The aim here is to find the share of In replaced by Al for which InAs (zinc blende) has a volume per atom of 26.267 Å³, within 0.300 Å³, using PW91 calculations in GPAW 26.7.0. Runs are limited to 0, 25, 50, 75 and 100 %, and no intermediate settings are available.

At 25 %, the starting point, the result is 27.756 Å³.

The value exceeds the target. Since one run alone does not indicate the direction, we try 50 % next and obtain 26.206 Å³.

The target value is thus reached within the tolerance, and the search ends at this point.